We want the strain normal to the plane of GaCuSeS (Cc) to be -0.747 %, give or take 0.100 %. The setting we change is the biaxial strain in the (100) plane. Each run is an AM05+U calculation in VASP 6.6.1. The calculations can be done at -2.4, -1.2, +1.2 and +2.4 %. No other settings are available.

The first run, at -1.2 %, gives 0.765 %. The last value was too high. Since a crystal that is stretched in a plane usually gets thinner across it, the right move is toward +1.2 %. The result there is -0.724 %. Good, that is within the tolerance. No more runs are needed.